Calculations with LDA in CP2K serve to find the biaxial strain in the (010) plane at which the density of TeSe5 (C2) equals 5.96 g/cm³ within 0.02 g/cm³. Calculations are available only at -3, -1.5, 0, +1.5 and +3 %.

Starting at 0 %, the result is 5.87 g/cm³. It is known that stretching a crystal usually lowers its density. As the current value is too low, the next run uses -3 % and gives 6.05 g/cm³. Drawn through the last two runs, a straight line meets the target at about -1.5 %. The next run is at -1.5 %, the nearest setting, and gives 5.97 g/cm³. This is close enough to the target, and three runs suffice.